## A screen of sheets that contain titanium for a desired work function

The aim is to identify, among 12 sheets that contain titanium, one with a work function of 6.14 eV within 0.04 eV, and to this end the candidates are calculated one at a time with LDA in VASP 6.6.1.

The table below gives the mean nearest-neighbour distance of the candidates, taken from earlier calculations.

| candidate | form | mean nearest-neighbour distance (Å) |
|---|---|---|
| TiWSe4 | single layer | 2.51 |
| TiSnSe3S | single layer | 2.50 |
| TiSnSe2S2 | 2 layers | 2.48 |
| TiBr3 | single layer | 2.53 |
| TiTaTe2S2 | single layer | 2.52 |
| TiSe2 | 2 layers | 2.51 |
| TiSnSeS3 | single layer | 2.46 |
| TiReSe4 | single layer | 2.49 |
| TiS2 | single layer | 2.38 |
| TiTeSe | single layer | 2.58 |
| TiClO | single layer | 2.11 |
| TiTe2 | single layer | 2.72 |

The choice of candidates is guided by earlier results for sheets that contain titanium, in which the work function is mostly smaller where the mean nearest-neighbour distance is larger. The search opens with TiTeSe, for which the work function comes to 5.41 eV. With the value too low, the next choice is TiSnSeS3, which has a smaller mean nearest-neighbour distance of 2.46 Å and gives 6.14 eV. This is accordingly the crystal that the search set out to find.